Among 13 films that contain aluminium, one with an ionisation energy of 3.938 eV, within 0.090 eV, was sought by calculating candidates in sequence with VASP 6.6.1 and PW91. All structures had first been relaxed using PBEsol. The table below lists the band gap of each candidate, taken from earlier calculations.

| candidate | crystal structure | film | band gap (eV) |
|---|---|---|---|
| AlGa4Sb5(11-20) | R3m | 8.7 Å | 0.6 |
| GaAlP2(11-20) | R3m | 11.6 Å | 1.2 |
| InAlN2(110) | I-42d | 8.3 Å | 0.9 |
| Sc2Al5N7(110) | – | 11 Å, Sc at the surface | 1.6 |
| Li2AlCuAs2(11-20) | R3m | 8.3 Å | 0.5 |
| Al6SbAs3P2(10-10) | P31m | 12.0 Å | 1.6 |
| AlB2N3(100) | I-4m2 | 6.8 Å | 1.4 |
| Al2Ga3InSb6(10-10) | P31m | 19.7 Å | 0.6 |
| Sc2AlN3(100) | Cmc2_1 | 5.3 Å | 0.8 |
| AlN(110) | – | 11 Å, Al at the surface | 2.6 |
| Al2CS(11-20) | R3m | 6.9 Å | 1.1 |
| LiAlO2(001) | P4_12_12 | 9.4 Å | 3.8 |
| AlAgO2(11-20) | P6_3/mmc | 7.2 Å | 1.6 |

The choice was guided by earlier results for films that contain aluminium, in which a larger band gap mostly came with a higher ionisation energy.

A first calculation for AlN(110) gave 5.629 eV.

As the result was above the target, the next candidate needed a smaller band gap. InAlN2(110), with 0.9 eV, gave 5.275 eV.

The value was too high. Li2AlCuAs2(11-20) has a smaller band gap (0.5 eV) and gave 3.914 eV.

This crystal is the one that was sought, and the search ended after three runs.